YSi (Cmcm): finding the biaxial strain in the (100) plane that gives a chosen strain normal to the plane

Which biaxial strain in the (100) plane brings the strain normal to the plane of YSi (Cmcm) to 0.662 %, within 0.100 %? Calculations with MACE-MPA-0, carried out in MACE, settle this. Only the settings -2.4, -1.2, +1.2 and +2.4 % can be computed.

At −2.4 %, the calculation yields 1.334 %. At this stage the value is too high. Because a crystal that is stretched in a plane usually gets thinner across it, the search moves to −1.2 %. The result is 0.646 %. The result falls within the tolerance around the target. The search is complete after two runs.